Using MEAM in LAMMPS 22 Jul 2025, I search for the thickness of a film with (010) faces that gives VPt2 (Immm) a mean nearest-neighbour distance of 2.5522 Å, with a tolerance of 0.0060 Å. Runs are possible at 3.8, 5.7, 7.6 and 9.6 Å, and at no settings outside this list.

The run at 9.6 Å comes first and gives 2.6789 Å.

Because the first run, at the end of the range, gave a value that was too high, I could only move in one direction. I chose 7.6 Å and obtained 2.6709 Å.

Moving the same way again, I run at 5.7 Å, since the last step did not go far enough. The result is 2.6705 Å.

The last step went the right way but not far enough, so I run further on at 3.8 Å. It gives 2.5519 Å.

The value is within the tolerance, which completes the search in four runs.